## Screening crystals of space group P31m that contain nitrogen for a target mean nearest-neighbour distance

The aim is to identify, among 11 crystals of space group P31m that contain nitrogen, a crystal whose mean nearest-neighbour distance is 1.7867 Å within 0.0200 Å. Candidates are calculated sequentially with PET-OMAD-S, using UPET. The mean atomic mass of each candidate is already known and is listed below.

```
candidate,mean atomic mass (u)
TaVCN,64.5
Mg3Si2SnN6,27.7
TaWCN,97.7
Y2Sc3Al3InN9,35.3
MgZn2Si3N6,26.9
YGa3In2N6,51.0
Ga6As5N,67.2
Al6As5N,45.9
AlIn3B2N6,39.8
Ga6PN5,43.3
Al3Ga3As5N,56.6
```

Earlier results for crystals of space group P31m that contain nitrogen show that those with a higher mean atomic mass mostly have a larger mean nearest-neighbour distance. This guides the choice of candidates. Starting with TaWCN, the calculated mean nearest-neighbour distance is 2.1870 Å. Since the value exceeds the target, the search moves to a lower mean atomic mass and takes YGa3In2N6 (51.0 u). Its result is 2.0024 Å. With the value too high, the next choice is Mg3Si2SnN6, whose mean atomic mass of 27.7 u is lower. The calculation gives 1.8449 Å. The result is too high. The next candidate therefore has a lower mean atomic mass: MgZn2Si3N6, at 26.9 u, which gives 1.7819 Å. With this result the target of 1.7867 Å is met within the tolerance, and the search among the crystals ends here.